The question was which of 9 crystals of two elements had a minimum direct gap of 3.053 eV, within 0.200 eV. The minimum direct gap was calculated for one candidate at a time with revPBE+D3(BJ) in CP2K. The geometries used here came from an earlier relaxation with PBE.

The following table gives the known mean atomic mass of each candidate.

| candidate | mean atomic mass (u) |
|---|---|
| SiO2 (C2) | 20.03 |
| CdTe (wurtzite) | 120.00 |
| GeC (wurtzite) | 42.32 |
| AlH3 (R-3c) | 7.50 |
| Si3P4 (P6_3) | 29.74 |
| Al4C3 (R-3m) | 20.57 |
| Na2Te (antifluorite) | 57.86 |
| Si3N4 (P6_3/m) | 20.04 |
| Si3N4 (P31c) | 20.04 |

The search was guided by a trend seen earlier for crystals of two elements: where the mean atomic mass was higher, the minimum direct gap was mostly smaller. The calculation for Si3N4 (P6_3/m), the starting candidate, gave 4.460 eV. Since the value exceeded the target, the next candidate was GeC, with a higher mean atomic mass of 42.32 u. Its result was 3.103 eV. As this crystal met the target of 3.053 eV, it was taken as the result of the search.